Which strain along [100] under uniaxial stress gives Sc4N3F3 (C2) a uniaxial stress of 1.814 GPa, allowing 0.200 GPa? The answer comes from calculations with PET-MAD-S 1.6, run in UPET. Runs can only be done at -2, -1, +1 and +2 %. Nothing in between is available.

The first run, at +2 %, gives 2.271 GPa.

So far the result is too high. It is known that more stretching needs more tensile stress. This points to -1 % as the next setting, and it gives -1.120 GPa.

With the target bracketed by -1 % and +2 %, the next setting is +1 %. The result is 1.111 GPa.

No available setting meets the tolerance. The neighbours +1 % and +2 % bracket 1.814 GPa, and of these +2 % comes closest at 2.271 GPa. Linear interpolation puts the target near +1.6 %.